For ZrHf2Se5S (P3m1), the mean nearest-neighbour distance is to be brought to 2.643 Å, within 0.001 Å, by varying the biaxial strain in the (0001) plane. Calculations with PBE+D3(BJ) in VASP 6.6.1 supply the values. Only the settings 0, +0.5, +1 and +1.5 % can be computed.

At +1.5 %, the starting point, the result is 2.655 Å. It is established that stretching a crystal usually moves its atoms apart. With the value so far too high, the search continues at +0.5 %. The result is 2.648 Å.

A linear estimate from the last two results puts the target near −0.21 %. The closest setting available, 0 %, gives 2.644 Å. The target was 2.643 Å. This result is within the tolerance, so no further run is needed.